The aim is to find the biaxial strain in its plane at which AlPd4RuI2 (single layer) has a density of states near the Fermi level of 0.949 states/eV per atom to within 0.004 states/eV per atom. Each run is a PBE calculation in Quantum ESPRESSO. Calculations are available only at 0, +1, +2 and +3 %.

A first calculation at +1 % returns 0.913 states/eV per atom. The result falls short of the target. A run at +2 % shows which way to move, giving 0.949 states/eV per atom. The tolerance is met, and the search concludes.